Locating a target formation energy among crystals that contain tin

Which of the 14 crystals that contain tin reaches a formation energy of -2.9777 eV/atom, within 0.1000 eV/atom? To answer this, SevenNet-0 calculations in SevenNet are run for one candidate at a time.

For each candidate, the volume per atom is already known from earlier calculations:

| candidate | structure | volume per atom (Å³) |
|---|---|---|
| LaScTiSnO6 | F-43m | 12.92 |
| CdSn4Te4S | R3m | 30.10 |
| CsTlSnF6 | P3m1 | 20.93 |
| Mg6HgSn | P4/mmm | 22.08 |
| LiPd2Sn2 | P4/nmm | 22.02 |
| Sn2Sb2Se5 | Cm | 29.76 |
| CaCdSn2O6 | R3 | 13.74 |
| Co3Pt4Sn4 | P3m1 | 16.77 |
| Ni2AuSn3 | P6_3/mmc | 19.31 |
| Si2SnO6 | C222 | 16.55 |
| VSnS4 | Cmmm | 21.12 |
| SnO2 | C222_1 | 23.71 |
| Hf3SnO8 | Amm2 | 11.49 |
| SnO2 | rutile | 12.60 |

Guiding the choice is a trend seen in earlier results for crystals that contain tin, where a larger volume per atom mostly goes with a higher formation energy. A first calculation, for Sn2Sb2Se5, yields a formation energy of -0.3230 eV/atom. This is too high, so a crystal with a smaller volume per atom is next: Si2SnO6, with 16.55 Å³. It gives -2.3226 eV/atom. Drawing a straight line through the two latest results gives a volume per atom of about 12.22 Å³. Among the remaining crystals, SnO2 (rutile) (12.60 Å³) is nearest, with a result of -1.6887 eV/atom. Moving away from the target, the result for SnO2 (rutile) goes against the rule of thumb, and the volume per atom is evidently not all that counts. The search goes on. Since the result is above the target, the next candidate has a smaller volume per atom. The choice is Hf3SnO8 (11.49 Å³), which gives -3.0325 eV/atom. With this result, the crystal sought has been found.